The search seeks, among 11 crystals of four elements, one with an effective hole mass of 0.412 mₑ to within 0.010 mₑ, calculating each candidate in turn with r2SCAN in the unnamed code.

For each candidate, the minimum direct gap from earlier calculations is as follows.

| candidate | minimum direct gap (eV) |
|---|---|
| YSc4GaN6 (Cmmm) | 0.769 |
| Zn2AlAgTe4 (I-42m) | 1.583 |
| Al3Si5N9O (Pbcm) | 2.249 |
| AlIn5As2P4 (P3m1) | 0.488 |
| TaPb2BiO6 (I4/m) | 2.205 |
| YSc2In2N5 (R3m) | 2.092 |
| Cd2Ge2AsP3 (C2) | 0.947 |
| Cd2Sn2AsP3 (C2) | 0.565 |
| Al6SbAs3P2 (Cm) | 1.932 |
| Al4SbAsP2 (I-42m) | 1.427 |
| Zn3HgSeS3 (P3m1) | 1.258 |

Candidates are selected according to a trend among crystals of four elements: earlier results show that a larger minimum direct gap mostly goes with a larger effective hole mass.

For Cd2Sn2AsP3, the first candidate, the effective hole mass comes out as 0.120 mₑ.

To raise the result, Zn3HgSeS3, with a larger minimum direct gap of 1.258 eV, is calculated next: 0.412 mₑ.

The target is reached with Zn3HgSeS3, at 0.412 mₑ, after two runs.